The task is to find the pressure that brings the density of SrCaSn2O6 (Fm-3m) to 5.96 g/cm³, within 0.01 g/cm³. Each run is a calculation with PBEsol in VASP. Runs are possible only at the settings 0, 2.5, 5 and 7.5 GPa.

Start with a run at 0 GPa. This gives 5.79 g/cm³. We have a value that is too low. It is known that pressure raises the density. That points the search toward 5 GPa. With 5 GPa we obtain 5.96 g/cm³. This lies within the tolerance, so we are done.